Which of 9 sheets that contain lead reaches an electron affinity of 3.320 eV, within 0.060 eV? Candidates are calculated one after another with r2SCAN+rVV10 in VASP. The table lists the mean nearest-neighbour distance of every candidate, taken from earlier calculations.

| candidate | form | mean nearest-neighbour distance (Å) |
|---|---|---|
| PbSe | 3 layers | 2.811 |
| PbBr2 | 3 layers | 3.031 |
| PbBi2Te4 | single layer | 3.130 |
| PbPTe3 | single layer | 2.576 |
| SnPbO2 | 2 layers | 2.231 |
| PbO | 2 layers | 2.227 |
| PbSb2Te4 | single layer | 3.084 |
| PbIF | single layer | 2.817 |
| PbI2 | single layer | 3.235 |

The choice is guided by earlier results for sheets that contain lead: where the mean nearest-neighbour distance is larger, the electron affinity is mostly larger as well.

First run: PbBr2, giving 4.157 eV.

To bring the value down, PbPTe3 (mean nearest-neighbour distance 2.576 Å, so smaller) is tried: 4.017 eV.

The value is too high. PbO, whose mean nearest-neighbour distance is smaller at 2.227 Å, gives 2.240 eV.

SnPbO2 follows, chosen for its larger mean nearest-neighbour distance of 2.231 Å. Result: 2.839 eV.

Search closed without a match after four runs. The results so far and the search rule indicate that the wanted crystal should have a mean nearest-neighbour distance between 2.231 Å and 2.576 Å. None of the untried candidates falls in that interval. Closest result: SnPbO2, at 2.839 eV.